### Search over pressure for a target mean nearest-neighbour distance in Al4SbPS3 (P-6m2)

Objective: a mean nearest-neighbour distance of 2.406 Å ± 0.003 Å for Al4SbPS3 (P-6m2), reached by adjusting the pressure. Method: PET-OMat-S+D3(BJ), run in UPET. Runs can only be made at the following settings: 0, 2, 4 and 8 GPa.

Starting at 0 GPa, the result is 2.442 Å. Status: the value is too high. It is known that pressure usually brings the atoms closer together. Setting 4 GPa lies on the side this indicates, and its result is 2.405 Å. This is within tolerance of the target, and the search ends.